Using r2SCAN in VASP, we looked for the biaxial strain in the (001) plane at which the minimum direct gap of In2AsP (Pm) equals 0.33 eV to within 0.01 eV. Only the settings 0, +0.8, +1.6 and +2.4 % are available for runs, so the search is limited to these.

The search begins at 0 %, where the value is 0.52 eV. Since the extreme setting we began with gave a value that was too high, the search could only proceed in one direction. Running +0.8 % next gave 0.44 eV. Drawing a straight line through the last two results puts the target near +1.90 %, so we run at +1.6 %, the closest setting available, and get 0.33 eV. With that, the result sits within the tolerance of the target, and the search closes after three runs.